# Finding a crystal with a specified formation energy among crystals of space group P-3m1 that contain fluorine

This search looks for a formation energy of −2.73 eV/atom, within 0.10 eV/atom, among 13 crystals of space group P-3m1 that contain fluorine. Each candidate is calculated in turn with PBEsol in Quantum ESPRESSO 7.5. The following table lists the volume per atom of every candidate from earlier calculations.

| candidate | volume per atom (Å³) |
|---|---|
| MgCd2F6 | 12.1 |
| Cs2NbF6 | 18.9 |
| In2AgF3 | 17.1 |
| Rb2ZrF6 | 17.2 |
| Cs2TiF6 | 18.2 |
| Ba2SrF6 | 18.3 |
| K2AgF3 | 17.1 |
| AgHg2F3 | 14.9 |
| Cs2ZrF6 | 19.3 |
| K2SnF6 | 15.5 |
| BaCa2F6 | 15.3 |
| Cs2SnF6 | 19.0 |
| Cs2HfF6 | 19.2 |

Previous results on crystals of space group P-3m1 that contain fluorine indicate that the formation energy is mostly lower where the volume per atom is larger. The search relies on this trend. The search begins with Ba2SrF6. Its formation energy is −3.90 eV/atom. The result undershoots. A smaller volume per atom should help, so we take K2SnF6 (15.5 Å³). It returns −2.75 eV/atom. The target, −2.73 eV/atom, is thus met by this crystal. In total the search took two runs.